For CsTmS2 (R-3m), the biaxial strain in the (0001) plane is varied until the calculated maximum atomic spin moment equals 1.822 μB within 0.001 μB. All runs use r2SCANh in VASP. The crystal structures used here had previously been relaxed with PBEsol. Calculations are available only at the following settings: -1, 0, +1 and +2 %.

The starting point is 0 %. The result there is 1.922 μB. Since the result exceeds the target and the direction is not yet known, a further run is made at +1 %, giving 1.825 μB. The direction was correct but the step too short. Continuing to +2 % gives 1.822 μB. The result agrees with the target of 1.822 μB within the tolerance, so no further runs are needed.